I had 12 crystals of space group P-6m2 and wanted one with a formation energy of -1.70 eV/atom, give or take 0.07 eV/atom. Using PBEsol in SIESTA, I calculated the formation energy for one candidate after another.

The table below lists the mean nearest-neighbour distance for every candidate, taken from earlier calculations.

```
candidate  mean nearest-neighbour distance (Å)
TiWPC                                     2.23
InCu4Ag                                   2.52
ScTlCu2O4                                 1.92
Ca3NbAs2C                                 2.62
TiMoN2                                    2.14
Ti4AlGeC2                                 2.28
Mg2Cu2AsP                                 2.50
Ru3Mo                                     2.66
Li2NbAgO4                                 2.00
Na2AlBC2                                  2.13
Mg2MoAs2F                                 2.23
HfTaN2                                    2.21
```

Earlier results offer a useful hint for crystals of space group P-6m2. Those with a larger mean nearest-neighbour distance mostly also have a higher formation energy, so I chose with that in mind.

First up is Ti4AlGeC2, with a formation energy of -0.86 eV/atom. The value is too high, so the next candidate has a smaller mean nearest-neighbour distance: Li2NbAgO4, at 2.00 Å, giving -1.67 eV/atom. This crystal fits the target of -1.70 eV/atom, and I stopped there after two runs.